Problem: which of the 13 films with (11-20) faces has an ionisation energy of 6.983 eV, to within 0.100 eV? The ionisation energy is calculated with PBEsol in GPAW 26.7.0, one candidate at a time. The following table lists the band gap for each candidate, taken from earlier calculations.

| candidate | crystal structure | film | band gap (eV) |
|---|---|---|---|
| GaAlAs2(11-20) | R3m | 8.0 Å | 0.99 |
| BaNiF6(11-20) | – | 11 Å, F at the surface | 1.08 |
| Cd2TeS(11-20) | – | 8 Å, Te at the surface | 1.85 |
| MgSnAs2(11-20) | R3m | 8.6 Å | 0.59 |
| NaSbTe2(11-20) | R-3m | 8.7 Å | 0.86 |
| SnPbTeSe(11-20) | R3m | 8.7 Å | 0.71 |
| SrCd2SbP(11-20) | P3m1 | 6.8 Å | 0.44 |
| GaIn2As3(11-20) | P3m1 | 8.4 Å | 0.96 |
| CdSe(11-20) | wurtzite | 8.6 Å | 1.56 |
| GeSnTeSe(11-20) | R3m | 8.4 Å | 0.56 |
| LiGaS2(11-20) | P3m1 | 7.6 Å | 1.99 |
| CsRb3CuIrC4(11-20) | P3m1 | 10.9 Å | 0.67 |
| Al2O3(11-20) | R-3c | 7.2 Å | 3.25 |

Earlier results suggest that, for films with (11-20) faces, a larger band gap usually comes with a higher ionisation energy, so we choose accordingly.

1. First, LiGaS2(11-20): 6.061 eV.
2. Too low. We therefore take Al2O3(11-20), whose band gap is larger (3.25 eV), and obtain 6.971 eV.

That is close enough to the target, so this crystal is the answer.